### Search of crystals that contain silicon for a given shear modulus

Goal: among 11 crystals that contain silicon, find one with a shear modulus of 50.03 GPa, within 4.00 GPa. Shear modulus is calculated one candidate at a time with PBE in the unnamed plane-wave code.

Volume per atom of the candidates, from earlier calculations:

```
candidate,structure,volume per atom (Å³)
Si6GeSn2C3,Cm,17.597
NbSi2,P6_222,14.739
BaSi2,P4_332,25.608
Si7Sn,P-43m,22.110
Zr2TaNbSi4,Pmmm,16.927
Pd2SiGe,P4/mmm,15.144
Si4Ge3Sn,Fmm2,23.294
Si2PbN4,I-42d,12.056
HfSiO4,I4_1/amd,11.067
HfSiN2O,P2_1,15.907
ZrSi3O8,P2/m,9.232
```

Guide for the selection: in earlier results for crystals that contain silicon, volumes per atom and shear moduli mostly move in opposite directions.

Starting with Si6GeSn2C3, the shear modulus comes out as 69.23 GPa.

This is too high, so a crystal with a larger volume per atom comes next: Si7Sn, whose volume per atom is 22.110 Å³. It gives 53.41 GPa.

This crystal meets the target within tolerance. The search stops here.